**Screening crystals of space group P3m1 for a target volume per atom**

For 14 crystals of space group P3m1, the volume per atom is computed candidate by candidate with PET-OMAD-S+D3(BJ) in UPET 0.3.1 until one reaches 24.21 Å³ within 0.60 Å³.

Known values of mean atomic mass for all candidates are as follows.

```json
[
  {"candidate": "Zn2NCl", "mean atomic mass (u)": 45},
  {"candidate": "YAgSe2", "mean atomic mass (u)": 89},
  {"candidate": "GaInAsN", "mean atomic mass (u)": 68},
  {"candidate": "W4TeSe7", "mean atomic mass (u)": 118},
  {"candidate": "Al2Ga3InN6", "mean atomic mass (u)": 38},
  {"candidate": "HfSi5C6", "mean atomic mass (u)": 33},
  {"candidate": "AlGa5Sb6", "mean atomic mass (u)": 92},
  {"candidate": "Al3GaTe2SeS", "mean atomic mass (u)": 65},
  {"candidate": "Si2PbC3", "mean atomic mass (u)": 50},
  {"candidate": "Si5PbC6", "mean atomic mass (u)": 35},
  {"candidate": "Mo2Se3S", "mean atomic mass (u)": 77},
  {"candidate": "YScAlN3", "mean atomic mass (u)": 34},
  {"candidate": "MgCd5S6", "mean atomic mass (u)": 65},
  {"candidate": "SiC", "mean atomic mass (u)": 20}
]
```

Candidates are ordered using a trend found earlier for crystals of space group P3m1, in which a higher mean atomic mass mostly goes with a larger volume per atom. The search starts with Al2Ga3InN6: 11.52 Å³. The result is too low. Next is a crystal with a higher mean atomic mass: AlGa5Sb6, with 92 u. It gives 27.61 Å³. Assuming a straight line through the last two results, the target lies at a mean atomic mass of about 81 u. Mo2Se3S (77 u) is closest and yields 18.03 Å³. Linear estimate: mean atomic mass of about 87 u. Among the remaining candidates, YAgSe2 (89 u) is nearest and yields 24.31 Å³. With this result, the crystal matching the target of 24.21 Å³ is found.